The question is which strain along [0001] under uniaxial stress gives HfSe2 (CdI2 type) a density of 7.622 g/cm³, to within 0.010 g/cm³. I answered it with rev-vdW-DF2 calculations in VASP. Runs are only available at -2, -1, 0, +1 and +2 %.

A first run at -1 % gives 7.561 g/cm³.

So far the result is too low. Because stretching a crystal usually lowers its density, the setting moves to -2 %, which gives 7.625 g/cm³. That meets the target of 7.622 g/cm³ within the tolerance, so no further runs are needed.